This search looks for the biaxial strain in the (010) plane that brings the mean nearest-neighbour distance of PtIrSi2 (P2_1/m) to 2.405 Å, with a tolerance of 0.001 Å, using LDA calculations run in SIESTA 5.4.2. We were able to run the calculations at -1, 0, +1 and +2 %, and at no other settings.

The initial setting is 0 %, and it gives 2.398 Å. Because stretching a crystal usually moves its atoms apart, a result that is too low tells us which side of the range to try next. We therefore choose +1 % and obtain 2.403 Å.

The change was in the right direction but too small, so we go on to +2 % and obtain 2.408 Å. The target of 2.405 Å lies between the results for +1 % and +2 %. These are neighbouring settings, and neither is within the tolerance, so the search stops without a match. Of the two, +1 % is closer, at 2.403 Å. Drawing a straight line between the results, the target would be reached at about +1.4 %.

All runs discussed so far are summarized in the following table, listed in the sequence in which they were carried out.

| strain (%) | mean nearest-neighbour distance (Å) |
|---|---|
| 0 | 2.398 |
| 1 | 2.403 |
| 2 | 2.408 |